Setting the volume per atom of CoIr (R-3m) by strain along [11-20] under uniaxial stress

The question is at which strain along [11-20] under uniaxial stress the volume per atom of CoIr (R-3m) reaches 12.21 Å³, within 0.01 Å³. I answered it with LDA calculations in the unnamed plane-wave code. Any run would have to use one of 0, +1.2, +2.4 and +3.6 %.

Starting at +2.4 %, I got 12.28 Å³. Right now the value is too high. Since stretching a crystal usually gives it more volume, I moved to +1.2 %. The value there is 12.21 Å³. That is close enough to the target of 12.21 Å³, and I stopped there.